We look for the pressure that brings the density of HfSnSe3S (P3m1) to 6.7 g/cm³ (tolerance 0.1 g/cm³), calculating with PET-OMat-S+D3(BJ) in UPET 0.3.1. Keep in mind that runs are restricted to 0, 1.5, 3 and 4.5 GPa.

The first run, at 0 GPa, gives 6.5 g/cm³. So far the result is too low. We know that pressure raises the density. That points to 3 GPa, which gives 6.9 g/cm³. A linear estimate from the last two points puts the target near 1.5 GPa. We run the closest available setting, 1.5 GPa, and get 6.7 g/cm³. This meets the target, and we stop.

Here are the runs from this text, listed in order.

\begin{tabular}{lr}
\hline
pressure (GPa) & density (g/cm³) \\
\hline
0 & 6.5 \\
3 & 6.9 \\
1.5 & 6.7 \\
\hline
\end{tabular}